## Dependence of the maximum atomic spin moment of Mn3SnN (R-3m) on biaxial strain in the (0001) plane

For Mn3SnN (R-3m), the biaxial strain in the (0001) plane yielding a maximum atomic spin moment of 2.978 μB to within 0.008 μB is sought. LDA calculations with CP2K are used for this purpose. The geometries used here were obtained from an earlier relaxation with PBE. The accessible settings were limited to 0, +0.8, +1.6 and +2.4 %, and no intermediate values were considered.

The search is started at +1.6 %, where 3.036 μB is obtained. As this value lies above the target and the direction of change is not yet known, a second run is performed at 0 %, giving 2.923 μB. From a straight line through the two most recent results, the target is expected at about +0.78 %. At +0.8 %, the nearest available setting, 2.980 μB is obtained. The tolerance is therefore satisfied, and the search was completed after three runs.